Target: mean nearest-neighbour distance of SrCaHfAlO6 (F-43m) equal to 2.055 Å within 0.004 Å, varying biaxial strain in the (001) plane. Method PBE, code Quantum ESPRESSO. There are no runs outside -4.5, -3, -1.5 and 0 %, so intermediate settings cannot be checked.

I began at 0 % and got 2.091 Å. Current result: too high. Stretching a crystal usually moves its atoms apart, so the correction points one way, and −1.5 % is the next run. It gives 2.068 Å. A straight line through the last two runs hits the target at about −2.3 %. The nearest available setting is −3 %, which gives 2.046 Å. Between −3 % and −1.5 % there is no other available setting, and the target, 2.055 Å, lies between their results without either one being within the tolerance. −3 % comes closest with 2.046 Å. Interpolating linearly gives roughly −2.4 % for the target.